I want to know at what share of S replaced by Se the lattice parameter c of HfS2 (CdI2 type) comes to 5.91 Å, within 0.03 Å, and I determine this from PBE+D3(BJ) calculations run in the unnamed plane-wave code. My runs are limited to 0, 12.5, 50, 75 and 100 %.

The first run, at 50 %, gives 5.96 Å. That is too high, and one run does not tell me which direction to go, so I tried 12.5 % next. It gives 5.83 Å. No setting meets the target. The target of 5.91 Å lies between the results for 12.5 % and 50 %, which are neighbours, but neither is within tolerance. The closest is 50 % with 5.96 Å. A straight line between the two results reaches 5.91 Å at about 36 %.